### Selecting crystals of three elements by density

For 17 crystals of three elements, the question is which one has a density of 8.396 g/cm³ within 0.300 g/cm³. Runs use MS-B86bl with VASP, one crystal at a time.

The candidates and their mean atomic masses, known in advance:

| candidate | mean atomic mass (u) |
|---|---|
| HfTiAl4 (F-43m) | 55.7 |
| Sn3Te2Se (I4/mmm) | 115.1 |
| TaMoC2 (P4/mmm) | 75.2 |
| SiPbAs2 (I-42d) | 96.3 |
| In4Bi3Sb (I4mm) | 151.0 |
| CdCN2 (R-3m) | 38.1 |
| CsCdF3 (cubic perovskite) | 60.5 |
| HfNiGe (P6_3mc) | 103.3 |
| BaTiO3 (R3m) | 46.6 |
| LiNbSe3 (R3c) | 67.4 |
| In4CoPd (P4/mmm) | 104.1 |
| Si3GeO8 (Pmmm) | 23.7 |
| Cd3Te2Se (Imm2) | 111.9 |
| Zn3Te2Se (Imm2) | 88.4 |
| ZrNiGe (P6_3mc) | 74.2 |
| LiNbS3 (R3c) | 39.2 |
| GaInSb2 (P3m1) | 107.0 |

Among crystals of three elements, a higher mean atomic mass has mostly gone with a higher density in earlier results. The choice of the next candidate relies on this, within crystals of three elements only.

First candidate: GaInSb2, giving 5.463 g/cm³.

Below target, so a higher mean atomic mass is needed. In4Bi3Sb, at 151.0 u, gives 8.420 g/cm³.

This matches the target of 8.396 g/cm³ within the tolerance, so the crystal is the one looked for.